The aim was to find which of 14 crystals that contain nickel has a maximum zone-centre phonon frequency without LO shift of 396.5 cm⁻¹, within 20.0 cm⁻¹. Candidates were calculated one after another using PET-OMat-S in UPET 0.3.1.

For each candidate, the mean nearest-neighbour distance has been calculated previously. The values are collected below.

| candidate | structure | mean nearest-neighbour distance (Å) |
|---|---|---|
| KNaNiF4 | I4mm | 2.136 |
| Ni2AuPtSi2 | P3m1 | 2.341 |
| FeCoNiPd | Pmmm | 2.559 |
| NiRuSi2 | P4mm | 2.357 |
| InNi3 | Pmmm | 2.510 |
| CoNi3B4 | Pm | 1.958 |
| Ni2AgAu | C2/m | 2.680 |
| Co2NiRuSi8 | P2/m | 2.337 |
| Mg3NiC4 | Immm | 1.820 |
| TaNbNiMo3 | Cmm2 | 2.637 |
| Ni2Pt | P-3m1 | 2.514 |
| Mn3Ni3AsP2 | P-62m | 2.306 |
| Fe2Co3Ni3 | Fmmm | 2.483 |
| NiCuSnBi | P3m1 | 2.592 |

The search is guided by a trend seen in earlier results for crystals that contain nickel. In these, a larger mean nearest-neighbour distance is mostly accompanied by a lower maximum zone-centre phonon frequency without LO shift. The first candidate was FeCoNiPd, with a maximum zone-centre phonon frequency without LO shift of 254.6 cm⁻¹. With the result below the target, we turned to Fe2Co3Ni3, whose mean nearest-neighbour distance of 2.483 Å is smaller. It yielded 301.1 cm⁻¹. A linear estimate from the last two results places the target near a mean nearest-neighbour distance of 2.327 Å. The closest remaining candidate is Co2NiRuSi8 (2.337 Å), which gave 364.2 cm⁻¹. A straight line through the last two results puts the target at a mean nearest-neighbour distance of about 2.262 Å. Of the remaining candidates, Mn3Ni3AsP2 comes nearest, at 2.306 Å, and it gave 382.6 cm⁻¹. It is therefore the crystal that was looked for. The search required four runs.